**Finding the strain along [001] under uniaxial stress that gives HfTi3Si3Ge (Pm) a prescribed volume per atom**

Calculations with PET-OMAD-S in UPET 0.3.1 are used to determine the strain along [001] under uniaxial stress at which the volume per atom of HfTi3Si3Ge (Pm) equals 15.291 Å³, within 0.010 Å³. It is assumed that runs are possible at -1, 0, +1 and +2 % and at no other settings.

The first run, at 0 %, gives 15.356 Å³.

The next setting is fixed by the observation that stretching a crystal usually gives it more volume. As the present value is too high, the run is made at -1 %. It gives 15.296 Å³.

Since this lies within the tolerance, no further run is needed.